Calculations with PET-MAD-S 1.6 in UPET are used to find at which strain along [100] under uniaxial stress the volume per atom of CsGeI2Br (Pmmm) comes to 38.75 Å³, within 0.05 Å³. Only the settings -2, -1, 0, +1 and +2 % can be used.

The search begins at 0 %, which gives 39.28 Å³.

The value so far is too high. Since stretching a crystal usually gives it more volume, the next setting is -2 %. It gives 38.76 Å³. That is close enough to 38.75 Å³. No further runs are needed.